### Finding the shear strain between [100] and [001] that gives WSi2 (I4/mmm) a chosen minimum optical phonon frequency

For WSi2 (I4/mmm), the goal is a minimum optical phonon frequency of 268.2 cm⁻¹, with a tolerance of 1.0 cm⁻¹. The setting to vary is the shear strain between [100] and [001], and each run is a HISS calculation in the unnamed plane-wave code. The available runs cover 0, +1.8, +3.6 and +5.4 % and nothing in between.

The first run, at 0 %, gives 272.0 cm⁻¹.

An extreme setting was tried first, and the result was too high. The settings on the far side of it do not exist, so the search turns to +1.8 %. This run gives 270.3 cm⁻¹.

Treating the change between the last two runs as linear, we expect the target near +4.0 %. The run at +3.6 %, the nearest available, gives 265.4 cm⁻¹.

The result for +1.8 % and the result for +3.6 % lie on either side of 268.2 cm⁻¹, and these two settings are neighbours, so nothing in between is available. Neither value is within the tolerance. The closest is 270.3 cm⁻¹, obtained with +1.8 %, and a straight line between the two results reaches the target at about +2.6 %.